The question addressed here is at which pressure the band gap of W2Mo2Se5S3 (P3m1) comes to 0.395 eV within 0.020 eV. Calculations with PBE+D3(BJ) in the unnamed code provide the answer. Calculations are available only at the settings 0, 2, 4, 6 and 8 GPa.

Starting at 2 GPa, the calculation returns 0.485 eV. The result lies above the target. Since one run alone does not indicate the direction, a second run follows at 4 GPa, giving 0.392 eV. The target of 0.395 eV is thereby met within the tolerance, and the search ends after two runs. An interpolation between the runs gives about 3.94 GPa for a value of precisely 0.395 eV.